Finding the biaxial strain in the (0001) plane that gives ZnBeS2 (P3m1) the wanted in-plane stress

At which biaxial strain in the (0001) plane does the in-plane stress of ZnBeS2 (P3m1) reach −5.998 GPa, within 0.500 GPa? We answer this with PET-MAD-S 1.6 calculations in UPET 0.3.1. The calculations are limited to a fixed set of settings, namely -3, -1.5, +1.5 and +3 %.

We start at +1.5 %, which gives 2.580 GPa.

It is well established that more stretching needs more tensile stress. With the current value too high, the sensible next choice is −1.5 %, and it yields −2.879 GPa.

A linear estimate from the last two results puts the target near −3.2 %. We therefore run at −3 %, the closest available setting, and obtain −6.074 GPa.

This is close enough to the target of −5.998 GPa, within the tolerance, and the search ends after three runs.